**Which biaxial strain in the (001) plane gives In2TeS (Fmmm) the strain normal to the plane we want**

So for In2TeS (Fmmm), we're looking for the biaxial strain in the (001) plane where the strain normal to the plane comes out at -0.374 %, within 0.070 %. The runs are r2SCAN, done in GPAW 26.7.0. The choices are -1, -0.5, +0.5 and +1 %. Those are the only settings we can run.

At +1 %, the result is -0.735 %. That's our starting point. So far the value is too low. We know that a crystal that is stretched in a plane usually gets thinner across it. So the next setting is -0.5 %. It gives 0.357 %. Put a straight line through those two points. The target sits at roughly +0.50 %. We run +0.5 %, the nearest setting, and get -0.369 %. That is within the tolerance. We stop here.